We want the biaxial strain in the (0001) plane at which TiPBr (P-6m2) has a maximum zone-centre phonon frequency without LO shift of 412.78 cm⁻¹. A tolerance of 0.30 cm⁻¹ is allowed. The runs use rVV10 in Quantum ESPRESSO 7.5. The setting is limited to a fixed set. It can take -1.5, -0.75, 0, +0.75 and +1.5 %, and nothing in between.

The search begins at 0 %, where the value is 421.59 cm⁻¹. The value is too high. We do not yet know the direction, so we try +1.5 %. This gives 412.08 cm⁻¹.

Between 0 % and +1.5 % the value passes the target. The next run, at +0.75 %, gives 413.78 cm⁻¹. Result: no setting works. +0.75 % and +1.5 % sit next to each other and bracket 412.78 cm⁻¹. Neither is close enough. The nearest is +1.5 % at 412.08 cm⁻¹. Interpolating linearly between them gives about +1.19 %.